Among 15 crystals that contain beryllium, one with a minimum direct gap of 5.6 eV within 0.2 eV is sought. r2SCAN calculations in GPAW, one candidate at a time.

From previous calculations, the candidates have the following mean nearest-neighbour distances:

| candidate | structure | mean nearest-neighbour distance (Å) |
|---|---|---|
| BeIn2P2S | P-6m2 | 2.3412 |
| BeH2 | rutile | 1.5647 |
| BeWO4 | F-43m | 1.6480 |
| BeAl2P2S | P-6m2 | 2.2443 |
| Be4Se3S | P-43m | 2.1778 |
| BeSe | wurtzite | 2.2369 |
| CaBeSeS | P3m1 | 2.3589 |
| Lu2BeP2S | P-6m2 | 2.3601 |
| BeCdTeSe | Pmm2 | 2.4455 |
| BeS | wurtzite | 2.1126 |
| BeSO4 | I-4 | 1.5022 |
| Sc2BeP2S | P-6m2 | 2.3124 |
| ZnBeHgTe3 | P3m1 | 2.5788 |
| NaBeAs | P6_3/mmc | 2.5155 |
| BeS | zinc blende | 2.1127 |

In earlier results for crystals that contain beryllium, mean nearest-neighbour distances and minimum direct gaps mostly move in opposite directions: a larger mean nearest-neighbour distance usually means a smaller minimum direct gap. This guides the choice.

BeSO4 first. Its minimum direct gap comes out as 8.0 eV. The result is too high, which points to a larger mean nearest-neighbour distance. The next candidate is therefore BeWO4, with a mean nearest-neighbour distance of 1.6480 Å, and it gives 5.6 eV. Match found after two runs: this crystal meets 5.6 eV within tolerance.